In this section, 10 zinc-doped crystals were searched for one with a substitution energy of 4.50 eV to within 0.20 eV. The runs were made one after another with PBE in VASP. The distance to the site's neighbours of each candidate was known from earlier calculations and is listed in the following table.

<table>
<tr><th>candidate</th><th>crystal structure</th><th>defect</th><th>mean distance to neighbours (Å)</th></tr>
<tr><td>MgAl2O4</td><td>Imma</td><td>Zn-doped, cell of 28 atoms</td><td>2.0786</td></tr>
<tr><td>Al2O3</td><td>R-3c</td><td>Zn-doped, cell of 40 atoms</td><td>2.0628</td></tr>
<tr><td>Hg2TeSe</td><td>P3m1</td><td>Zn-doped, cell of 36 atoms</td><td>2.6379</td></tr>
<tr><td>GaAlN2</td><td>Pmc2_1</td><td>Zn-doped, cell of 32 atoms</td><td>2.0277</td></tr>
<tr><td>LaAgPbSb</td><td>P4/nmm</td><td>Zn-doped, cell of 32 atoms</td><td>3.2332</td></tr>
<tr><td>HfAl2CdO6</td><td>P-3m1</td><td>Zn-doped, cell of 40 atoms</td><td>2.1957</td></tr>
<tr><td>Al2Cu</td><td>I4/mcm</td><td>Zn-doped, cell of 24 atoms</td><td>2.9447</td></tr>
<tr><td>Ga2O3</td><td>R-3c</td><td>Zn-doped, cell of 40 atoms</td><td>2.1010</td></tr>
<tr><td>Al</td><td>fcc</td><td>Zn-doped, cell of 36 atoms</td><td>2.8502</td></tr>
<tr><td>CoTe2</td><td>Pnnm</td><td>Zn-doped, cell of 24 atoms</td><td>2.7646</td></tr>
</table>

Earlier results for zinc-doped crystals had shown that those with a larger distance to the site's neighbours mostly had a lower substitution energy, and this guided the choice. Starting with Zn-doped Ga2O3, the calculation gave 2.86 eV. Too low a value led to Zn-doped GaAlN2, whose distance to the site's neighbours of 2.0277 Å was smaller. The calculation gave 4.46 eV. This result met the target of 4.50 eV within the tolerance, so the crystal sought had been identified after two runs.